At what biaxial strain in its plane does the electron affinity of WMoSe4 (single layer) come to 3.713 eV, within a tolerance of 0.020 eV? Calculations with HSE03 in VASP are used to find out. The crystal structures used here had been relaxed beforehand with PBEsol. For this question the available runs cover 0, +1, +2 and +3 % only.

Starting at 0 %, the calculation gives 3.576 eV. The opening run sat at the end of the available range and fell short of the target. Only one direction is left to try, so +2 % follows, with a result of 3.866 eV. Taking a straight line through the previous two runs, the target falls at about +0.9 %, and the closest setting that can be used, +1 %, produces 3.710 eV. With this the result falls inside the tolerance, so no further runs are needed.